We have 13 crystals that contain vanadium to choose from. We want one with a Young's modulus of 316.56 GPa, give or take 20.00 GPa. Each candidate is calculated in turn with PBEsol in SIESTA.

Earlier calculations give the volume per atom of each candidate. Here they are.

| candidate | structure | volume per atom (Å³) |
|---|---|---|
| VB2 | P6/mmm | 7.74 |
| VGaNi2 | Heusler | 11.83 |
| V4C3N | Pm-3m | 8.73 |
| VMo | CsCl type | 14.10 |
| VRu | Imma | 13.18 |
| TaVW2 | Pmmm | 15.50 |
| VBS4 | I-4 | 19.41 |
| VCoSi | half-Heusler | 12.96 |
| TiVC2 | P4/mmm | 9.34 |
| NbVCN | P-6m2 | 11.50 |
| VCr | CsCl type | 11.99 |
| VMoC2 | P4/mmm | 9.60 |
| HfV2 | cubic Laves | 15.81 |

Earlier results give us a rule of thumb for crystals that contain vanadium. When the volume per atom is larger, the Young's modulus is mostly lower. This guides which candidate we try.

Our first calculation is for TiVC2. It gives 515.65 GPa. This is too high, so we go to a crystal with a larger volume per atom. That is VCoSi, with 12.96 Å³. Its result is 298.55 GPa. It meets the target within the tolerance. We have found our crystal.